Runs with PBEsol in ABINIT were used to locate the share of Mg replaced by Li at which the density of Mg (hcp) equals 0.74 g/cm³ to within 0.06 g/cm³. Runs are restricted to the following settings: 0, 12.5, 62.5, 87.5 and 100 %.

At 62.5 %, the first calculation gives 1.12 g/cm³. The value is above the target. With a single point the direction is unknown, so I tried 100 % next, which gives 0.57 g/cm³. From the last two runs, a linear estimate lands at about 88 %. At 87.5 %, the closest setting available, the result is 0.75 g/cm³. That meets the target within the tolerance, and the search ends there.